HfTiCN (R-3m): setting the density by strain along [11-20] under uniaxial stress

For HfTiCN (R-3m), the question is which strain along [11-20] under uniaxial stress gives a density of 9.85 g/cm³, to within 0.01 g/cm³. It is answered with PET-OMAD-S calculations in UPET. Only the following settings can be calculated: -2, -1, 0, +1 and +2 %.

At 0 %, the first result is 9.75 g/cm³. -1 % is chosen next because the value is too low and stretching a crystal usually lowers its density. It gives 9.80 g/cm³. By a linear estimate the target lies at about -2.0 %. The nearest setting is -2 %, and it returns 9.85 g/cm³. The search ends at -2 %: 9.85 g/cm³, within tolerance, after three runs.